# Biaxial strain in the (100) plane required for a target minimum direct gap in Si5GeN8 (I-4)

Calculations with PBEsol in the unnamed plane-wave code were used to find the biaxial strain in the (100) plane at which the minimum direct gap of Si5GeN8 (I-4) came to 3.770 eV, to within 0.030 eV. Runs were available for 0, +1.5, +3 and +4.5 %, and only for these.

The run at +1.5 % came first and yielded 3.623 eV. The first value fell short of the target, and a second run at +4.5 % was needed to find the direction. It gave 3.181 eV. The straight line through the last two points crossed the target at about +0.5 %. At 0 %, the nearest setting, the result was 3.760 eV. With this the target of 3.770 eV was met within the tolerance, and the search stopped.